The question is at which biaxial strain in the (0001) plane the volume per atom of GaCuO2 (P3m1) comes to 11.682 Å³ to within 0.005 Å³. It is answered by calculations with PBE+D3(BJ) in VASP. The available settings are limited to -1, -0.5, 0, +0.5 and +1 %, and each run uses one of these.

Run 1, at 0 %, gives 11.755 Å³.
The result lies above the target. A single run cannot indicate the direction of change, so a second is made at +0.5 %, returning 11.725 Å³.
Estimate (straight line through the last two runs): about +1.22 %. Next run at +1 %, nearest available. Result: 11.681 Å³.
That lies within the tolerance, and no further runs are needed.